This search identifies, among 12 crystals with the zinc-blende structure, a crystal whose maximum zone-centre phonon frequency without LO shift equals 89.1 cm⁻¹ within 10.0 cm⁻¹, calculating one candidate at a time (r2SCAN, the unnamed code). Previously calculated mean nearest-neighbour distances of the candidates are given below.

```
candidate  mean nearest-neighbour distance (Å)
BeTe                                    2.4496
MgO                                     1.9762
InAs                                    2.6450
GaP                                     2.3606
AgI                                     2.8484
MnTe                                    2.7626
TaGe                                    2.5170
ScN                                     2.1096
BAs                                     2.0715
SiGe                                    2.4013
MnN                                     1.8292
CuO                                     1.9327
```

The choice is guided by earlier results for crystals with the zinc-blende structure: those with a larger mean nearest-neighbour distance mostly have a lower maximum zone-centre phonon frequency without LO shift.

We start with ScN, whose maximum zone-centre phonon frequency without LO shift comes out as 499.8 cm⁻¹. Since the value lies above the target, we turn to MnTe, whose mean nearest-neighbour distance is larger at 2.7626 Å. It gives 177.7 cm⁻¹. The value is too high. AgI, with a larger mean nearest-neighbour distance (2.8484 Å), gives 96.0 cm⁻¹. This is the crystal sought, found after three runs.